Which of 11 crystals of three elements reaches a band gap of 8.6 eV, within 0.1 eV? To answer this, I computed the band gap of one candidate at a time with GLLB-SC in GPAW. I took the crystal structures from earlier relaxations performed with PBE.

The following table lists the mean atomic mass, already known for every candidate.

| candidate | mean atomic mass (u) |
|---|---|
| Y4N3F3 (P2/m) | 45.46 |
| Ge2N2O (Imm2) | 37.85 |
| MgZnO2 (Cm) | 30.42 |
| TaNbO5 (Immm) | 50.55 |
| MgZnO2 (Pmn2_1) | 30.42 |
| AlInP2 (R3m) | 50.94 |
| Mg3CdF8 (Pm-3m) | 28.11 |
| YGa3N4 (Pm) | 44.26 |
| ZrPbS3 (Pnma) | 78.92 |
| Cd3Te2Se (P6_3mc) | 111.90 |
| ZrTiO4 (I4_1/amd) | 33.85 |

Within crystals of three elements, earlier calculations show that the band gap mostly moves against the mean atomic mass, such that a higher mean atomic mass means a smaller band gap. The search followed this trend.

I began with TaNbO5 and found a band gap of 4.0 eV. That is too low. Moving to a lower mean atomic mass, I calculated Mg3CdF8, whose mean atomic mass is 28.11 u, and found 8.5 eV. This agrees with 8.6 eV within the tolerance, so no further candidates needed to be examined.